**Biaxial strain in the (0001) plane as a control parameter for the strain normal to the plane of Mn5Si3 (P6_3/mcm)**

The question addressed here is at which biaxial strain in the (0001) plane the strain normal to the plane of Mn5Si3 (P6_3/mcm) reaches −1.6 %, within 0.2 %. It is answered by PBEsol calculations in VASP. The available runs are restricted to -3, -1.5, +1.5 and +3 %, and no intermediate settings can be computed.

The search begins at −3 %, where the value is 2.4 %. The current value is too high. It is known that a crystal that is stretched in a plane usually gets thinner across it. The search therefore moves to +1.5 %, which yields −0.9 %. Linear estimation from the last two results places the target near +2.5 %. The closest setting available is +3 %, where the value is −1.7 %. With this result inside the tolerance, the search ends.